To find a crystal among 10 crystals that contain phosphorus with a density of 5.499 g/cm³ to within 0.100 g/cm³, sequential PBEsol calculations were carried out in ABINIT.

The following table contains the mean atomic mass of all candidates, which was known in advance.

```
candidate,structure,mean atomic mass (u)
GaIn3P4,P-4m2,67
KAg2PS4,I-42m,52
TlAg2PS4,I-42m,72
GaInAsP,Pm,73
Cu2AgPSe4,I-42m,73
In6As5P,P3m1,91
AlGaInP3,Imm2,51
Al3P2N,P3m1,26
Rb2Au6P2IBr,P3m1,135
Au3PS3,R3c,103
```

The selection relied on a trend observed earlier for crystals that contain phosphorus: where the mean atomic mass was higher, the density was mostly higher as well.

The search started with Au3PS3 and obtained 8.379 g/cm³.

The result exceeded the target, so a candidate with a lower mean atomic mass was calculated next. For KAg2PS4, with 52 u, the result was 3.915 g/cm³.

A linear estimate from the last two results indicated a mean atomic mass of about 70 u. The nearest remaining candidate, TlAg2PS4 (72 u), yielded 5.521 g/cm³.

The search among crystals ended here, as this candidate matched the target within the tolerance.